**Adjusting the strain along [110] under uniaxial stress to obtain a chosen band gap for In2Tl2IBr2Cl (P4mm)**

In this section I look for the strain along [110] under uniaxial stress that brings the band gap of In2Tl2IBr2Cl (P4mm) to 1.408 eV, within 0.007 eV, with calculations done in VASP 6.6.1 at the PBE level. Only the settings -3.6, -2.4, -1.2 and 0 % were available for the runs.

Starting at −1.2 %, the calculation returns 1.516 eV.

This is too high, and one run alone does not show which way to go, so a second run was made at 0 %, which gives 1.553 eV.

The previous step went the wrong way, and so the next run at −2.4 %, on the other side, gives 1.465 eV.

A linear estimate from the last two runs puts the target near −4.0 %, so I chose the nearest available setting, −3.6 %, where the result is 1.407 eV.

This meets the target of 1.408 eV within the tolerance, which brought the search to an end.

Every run described in this section appears in the table below, ordered from first to last.

```
strain (%)  band gap (eV)
−1.2                1.516
0                   1.553
−2.4                1.465
−3.6                1.407
```